Tuning the in-plane stress of NaLiMo2O4 (C2/m) by varying the biaxial strain in the (100) plane

The task is to find the biaxial strain in the (100) plane at which NaLiMo2O4 (C2/m) has an in-plane stress of 3.6 GPa, within 0.7 GPa. The calculations are carried out with PBEsol in VASP. Calculations are possible at -1.6, -0.8, +0.8 and +1.6 %, but not at any setting in between.

We start at +1.6 %, which gives 6.6 GPa. At this stage the value is too high. We know that more stretching needs more tensile stress, so we move to −0.8 % and obtain −3.6 GPa. A linear estimate from the last two runs puts the target at about +0.89 %. The nearest setting we can use is +0.8 %, giving 3.4 GPa. That is within the tolerance, so the search finishes after three runs.

For reference, all of the runs are collected in the following table in the order they were made.

```
strain (%),in-plane stress (GPa)
1.6,6.6
-0.8,-3.6
0.8,3.4
```